The aim of this series of runs is to find the pressure at which the density of NbSn3S8 (P-3m1) reaches 4.446 g/cm³, within 0.010 g/cm³. Each run is an rVV10 calculation in Quantum ESPRESSO 7.5. Runs can be carried out at 0, 0.5, 1 and 2 GPa and at no other settings.

The search begins at 1 GPa, where the result is 4.342 g/cm³. The result up to here was too low. Given that pressure raises the density, the appropriate next setting was 2 GPa, and it gave 4.442 g/cm³. The result falls within the tolerance around the target 4.446 g/cm³, which ended the search after two runs.